At which pressure does the density of Zr2Hf3N5 (R-3m) come to 11.671 g/cm³, within 0.020 g/cm³? Calculations with PBEsol in VASP answer this. The available settings are limited to 0, 4, 8 and 12 GPa, and no runs are possible between or beyond them.

A first run at 0 GPa gives 11.354 g/cm³. The value so far is too low. Since pressure raises the density, the next run moves to 4 GPa, which gives 11.512 g/cm³. Drawing a straight line through the last two results gives about 8.0 GPa for the target. The closest setting that can be run is 8 GPa. It gives 11.664 g/cm³. This is within the tolerance, so the search ends here after three runs.